The question here is which biaxial strain in its plane brings the mean nearest-neighbour distance of Sn2CO2 (single layer) to 2.0332 Å within 0.0010 Å, and we address it with r2SCAN in VASP 6.6.1. Only the settings 0, +1.5, +3 and +6 % were available for the calculations, and any answer must be drawn from them.

A first calculation at 0 % gives 2.0260 Å. The value so far was too low. Because stretching a crystal usually moves its atoms apart, the next run used +1.5 %, which gave 2.0335 Å. This meets the target of 2.0332 Å within the tolerance, and the search stops.